## Setting the static permittivity of HfSnO4 (Cmmm) by biaxial strain in the (001) plane

This search uses PBE in the unnamed plane-wave code to find out at which biaxial strain in the (001) plane the static permittivity of HfSnO4 (Cmmm) comes to 18.8, within 0.2. The available settings are limited to 0, +1, +2 and +3 %.

The first run, at +2 %, gives 20.3. The value is too high so far. One run is not enough to tell which direction helps, so we try 0 % next, which gives 18.8. That falls within tolerance, which finishes the search in two runs.